This section asks which of 9 crystals that contain bromine reaches a minimum direct gap of 2.50 eV, to within 0.07 eV. Candidates are calculated one by one with AM05 in Elk. The crystal structures had been relaxed with PBEsol before these calculations. The candidates and their known mean atomic masses are listed below.

```
candidate  structure  mean atomic mass (u)
K2Na2Br2O     I4/mmm                  42.9
Ag2PdBr4      P4/mmm                  91.7
NaAgIBr          R3m                  84.4
CuAgBr2        P-4m2                  82.8
NaAgBrCl         R3m                  61.6
K2PdBr4       P4/mmm                  72.0
NaAgBrF          R3m                  57.4
NaBrF2          R-3m                  35.2
Li6Br3N        Fm-3m                  29.5
```

Among crystals that contain bromine, a higher mean atomic mass mostly goes with a smaller minimum direct gap, as earlier results show. The search uses this to choose the next candidate.

The first candidate is CuAgBr2. Its minimum direct gap comes out as 0.46 eV. A result that is too low calls for a lower mean atomic mass. The candidate Li6Br3N has 29.5 u. It yields 2.45 eV. The result meets the target of 2.50 eV within the tolerance. This crystal is the one sought, and the search ends after two runs.